A series of PBE calculations in the unnamed code was undertaken to establish the biaxial strain in the (0001) plane at which the density of In3Ni2 (P-3m1) lies within 0.02 g/cm³ of 8.17 g/cm³. Only the settings -2, -1, 0, +1 and +2 % are open to calculation in the present work.

The initial run was made at -2 % and produced 8.63 g/cm³. It is established that stretching a crystal usually lowers its density. Given that the value so far is too high, the next setting to examine is -1 %, and its result is 8.52 g/cm³.

On a straight-line estimate through the last two results, the target lies at about +2.2 %. The next run was therefore made at +2 %, the nearest possible setting, and gave 8.17 g/cm³. This lies within the tolerance of the target, and the search is concluded after three runs.

The runs described above are listed below in the order in which they were carried out.

| strain (%) | density (g/cm³) |
|---|---|
| -2 | 8.63 |
| -1 | 8.52 |
| 2 | 8.17 |